We want to find, among 13 crystals of space group Pnma, one whose formation energy is −0.98 eV/atom to within 0.03 eV/atom. Each candidate is calculated in turn with PET-OMAD-S in UPET.

Earlier calculations provide the mean nearest-neighbour distance of each candidate, and we list these values here.

```
candidate	mean nearest-neighbour distance (Å)
LiAgS	2.3991
TaPdSi	2.4836
Sc2PbTe4	2.9207
HfPdSi	2.5490
LiMgP	2.5576
Ta2C3	1.8267
SrLiSb	2.9739
LiMgN	2.1007
LiMgAs	2.6396
ZrIrSi	2.5541
ReP3	2.2474
BaAl2Si2	2.6633
TiCu	2.5411
```

In earlier results for crystals of space group Pnma, the mean nearest-neighbour distance and the formation energy mostly move in opposite directions, those with a larger mean nearest-neighbour distance having a lower formation energy. We follow this trend in choosing. Starting with LiAgS, we obtain −0.61 eV/atom. The result is too high. Following the rule of thumb, we pick LiMgAs, which has a larger mean nearest-neighbour distance of 2.6396 Å, and obtain −0.73 eV/atom. Since the result is too high, we move to Sc2PbTe4, whose mean nearest-neighbour distance of 2.9207 Å is larger. Its result is −0.96 eV/atom. This is the crystal that was sought, so the search ends here.